**Picking a crystal by ionisation energy from films that contain arsenic**

Question: which of the 13 films that contain arsenic has an ionisation energy of 4.86 eV, within 0.09 eV? I calculate the ionisation energy with r2SCAN in VASP 6.6.1, one candidate at a time.

For each candidate the mean nearest-neighbour distance is already known from earlier calculations, as follows.

```
candidate          crystal structure    film  mean nearest-neighbour distance (Å)
AlGaAsP(11-20)                  P3m1   5.9 Å                                2.364
SbAs(11-20)                      R3m  10.1 Å                                2.616
AlIn2SbAs2(010)                 Imm2   4.3 Å                                2.556
TaNbAsP(010)                    Imm2   3.4 Å                                2.442
AlGa2As2P(010)                    Cm   7.9 Å                                2.369
SrAl2GaAs(11-20)                P3m1   4.2 Å                                2.622
GaAlAs2(11-20)                   R3m   6.1 Å                                2.438
Sr3As4(010)                     Fdd2   8.9 Å                                2.768
BaCdAsF(100)                  P4/nmm   6.6 Å                                2.609
Ga6As5P(010)                      Cm  17.9 Å                                2.407
AlAs(001)                       Pa-3  13.9 Å                                2.398
Ga3In2As4P(11-20)                R3m   6.1 Å                                2.447
RbAsF6(11-20)                    R-3  11.4 Å                                1.892
```

Earlier results for films that contain arsenic show that those with a larger mean nearest-neighbour distance mostly have a lower ionisation energy. I use this to choose the next candidate.

1. The first crystal I calculate is AlGa2As2P(010), with an ionisation energy of 5.50 eV.
2. Above target, so I go to Ga3In2As4P(11-20), with a larger mean nearest-neighbour distance of 2.447 Å, and get 5.28 eV.
3. Taking the last two results as a straight line, the target lies at a mean nearest-neighbour distance near 2.596 Å, so I calculate BaCdAsF(100) (2.609 Å) next: 3.61 eV.
4. Too low, so next a crystal with a smaller mean nearest-neighbour distance: AlIn2SbAs2(010), at 2.556 Å. It gives 4.91 eV.

This is the crystal I was looking for, and the search ends after four runs.